Calculations with SevenNet-0 in SevenNet 0.13.0 are performed on one candidate at a time to find which of 14 crystals that contain tellurium has a formation energy of -0.24 eV/atom, within 0.04 eV/atom. Known values of the mean atomic mass for the candidates are collected in the following table.

| candidate | structure | mean atomic mass (u) |
|---|---|---|
| In2PTe | R-3m | 97.1 |
| Bi2TeSe2 | I-4m2 | 140.7 |
| Sn8Te3Se3S2 | Pmm2 | 102.1 |
| K2Al2TeSO2 | Pmm2 | 40.5 |
| VSn3TeS7 | R3m | 63.3 |
| GeBi2Te3S | Imm2 | 129.3 |
| Al2TeS2 | I4_1md | 49.1 |
| Ti4TeS3 | P-6m2 | 51.9 |
| Mg2PbTe2Se | Cm | 98.3 |
| Cu2SnPbTe4 | I-4 | 120.4 |
| Sn2Pb6Te5Se3 | Amm2 | 147.2 |
| CaMg2CdTe4 | Cm | 88.9 |
| CoTe2 | Pa-3 | 104.7 |
| AlCuTe2 | P3m1 | 86.4 |

The choice of candidates was guided by earlier results for crystals that contain tellurium, according to which those with a higher mean atomic mass mostly show a higher formation energy.

1. Calculation of K2Al2TeSO2 as the first candidate yields -1.52 eV/atom.
2. The result lies below the target. Accordingly, Bi2TeSe2, whose mean atomic mass of 140.7 u is higher, is calculated next and gives -0.14 eV/atom.
3. Linear estimation based on the previous two results points to a mean atomic mass of about 133.4 u. Accordingly, GeBi2Te3S, with 129.3 u, is calculated next, giving -0.10 eV/atom.
4. Against the expected trend, GeBi2Te3S gives a value further from the target. Evidently the mean atomic mass is not the sole factor, and further candidates are examined. To lower the result, a crystal with a lower mean atomic mass is selected: Cu2SnPbTe4 (120.4 u). Its calculation yields -0.20 eV/atom.

This crystal is therefore the one that was sought, and the search was concluded after four runs.